Working out the biaxial strain in the (001) plane needed for a given volume per atom in Ti5Se4 (I4/m)

What we set out to find was the biaxial strain in the (001) plane that brought the volume per atom of Ti5Se4 (I4/m) to 17.784 Å³ within 0.040 Å³, using PET-MAD-S 1.6 calculations in UPET 0.3.1. Only the settings -1.5, -0.75, 0, +0.75 and +1.5 % are admissible for the calculations.

We opened with a run at 0 %. It returned 18.188 Å³.

At this point the value was too high. We knew that stretching a crystal usually gives it more volume, so we moved to -1.5 %, which gave 17.796 Å³. This was close enough to 17.784 Å³, so no further runs were needed.